### Search for the biaxial strain in the (11-20) plane at which BN (wurtzite) reaches a given volume per atom

The search looks for the biaxial strain in the (11-20) plane that brings the volume per atom of BN (wurtzite) to 5.779 Å³ within 0.020 Å³, using PBEsol calculations in VASP 6.6.1. The available settings are -2, -1, 0, +1 and +2 %. Runs at other settings are not possible.

Starting at -2 %, the result is 5.679 Å³. So far the value is too low. Given that stretching a crystal usually gives it more volume, 0 % is run next and produces 5.886 Å³.

The linear estimate from the last two runs is about -1.0 %. The next run uses the nearest available setting, -1 %, and gives 5.781 Å³. The tolerance is met, which completes the search after three runs.